The task is to find one of 13 crystals that contain zirconium whose shear modulus is 137.5 GPa, within 5.0 GPa. The shear modulus is obtained from calculations with PET-OMAD-S in UPET, made for a single candidate at a time.

As a starting point, the following table lists the formation energy for each candidate, as known from earlier calculations.

| candidate | structure | formation energy (eV/atom) |
|---|---|---|
| Zr2Ti2C3N | R-3m | -1.1559 |
| ZrPd4Si | P-6 | -0.6896 |
| Zr2VCN2 | P3m1 | -1.3935 |
| ZrHfTiN3 | P-6m2 | -1.8677 |
| Zr2ZnCuSi4 | P-4m2 | -0.5958 |
| Zr2WMoN4 | Cm | -1.0366 |
| ZrHfRe2Si2 | Amm2 | -0.8143 |
| ZrTi3Si4 | Pmmm | -0.6002 |
| Zr3Si2GeN8 | Pm | -0.9961 |
| Zr2HfTi3N6 | C2/m | -1.9052 |
| ZrPtSi2 | Pmn2_1 | -0.8044 |
| ZrTaCN | P4/mmm | -1.2703 |
| ZrTi2TaSi4Ge4 | C222 | -0.5496 |

Earlier results for crystals that contain zirconium show that those with a higher formation energy mostly have a lower shear modulus. This guides the choice among the candidates.

For the first candidate, ZrTi2TaSi4Ge4, the shear modulus is found to be 97.9 GPa. As the last result is too low, we move to Zr3Si2GeN8, whose formation energy is lower at -0.9961 eV/atom, and obtain 35.1 GPa. That Zr3Si2GeN8 moves the result away from the target runs against the rule of thumb and indicates that more than the formation energy is involved. The search continues from here. Being too low, this points towards a lower formation energy. The candidate Zr2HfTi3N6, with a formation energy of -1.9052 eV/atom, gives 149.7 GPa. The last two results, read as a straight line, place the target at a formation energy of about -1.8084 eV/atom. This points to ZrHfTiN3, the nearest of the remaining candidates at -1.8677 eV/atom, which gives 142.7 GPa. To bring the result down, a crystal with a higher formation energy is chosen, namely Zr2VCN2 at -1.3935 eV/atom, and it yields 147.9 GPa. The result for Zr2VCN2 has moved away from the target, against the rule of thumb, so the formation energy cannot be all that counts. The search nevertheless goes on. Being too high, this points towards a higher formation energy. The candidate ZrTaCN, with a formation energy of -1.2703 eV/atom, gives 140.4 GPa. With this value inside the tolerance, the crystal in question has been found.